The search covers 13 films with (100) faces that contain antimony. Goal: a minimum direct gap of 0.29 eV, within 0.07 eV. Each candidate is run separately with r2SCAN in the unnamed plane-wave code. Below, the mean nearest-neighbour distance of each candidate, taken from earlier calculations.

| candidate | crystal structure | film | mean nearest-neighbour distance (Å) |
|---|---|---|---|
| Ga6Sb2AsP3(100) | C2 | 18.4 Å | 2.418 |
| PaSb2(100) | P4/nmm | 8.6 Å | 3.038 |
| Sr2Ca2BiSbO(100) | I4mm | 9.5 Å | 2.728 |
| La2SbTe3(100) | P4/nmm | 8.8 Å | 3.120 |
| BaSrCa2Sb2O(100) | I4mm | 4.8 Å | 2.712 |
| Al4GaSb5(100) | Imm2 | 4.3 Å | 2.607 |
| Sr2GaSbO6(100) | I4/m | 11.0 Å | 2.032 |
| Mg2SbN3(100) | Cmc2_1 | 10.3 Å | 1.992 |
| In3SbAsP(100) | Imm2 | 8.7 Å | 2.621 |
| GaInSb2(100) | Pmn2_1 | 4.5 Å | 2.662 |
| In5Sb2P3(100) | Imm2 | 8.6 Å | 2.594 |
| CuSbS2(100) | Pnma | 12.0 Å | 2.337 |
| KAgSb2S4(100) | C2 | 6.8 Å | 2.533 |

Among films with (100) faces that contain antimony, those with a larger mean nearest-neighbour distance mostly have a smaller minimum direct gap, according to earlier results. The choice follows that. The first candidate is BaSrCa2Sb2O(100). Its minimum direct gap comes out as 0.96 eV. Too high. A crystal with a larger mean nearest-neighbour distance comes next: PaSb2(100), at 3.038 Å. It gives 0.25 eV. The search ends here, after two runs. This crystal is the one sought.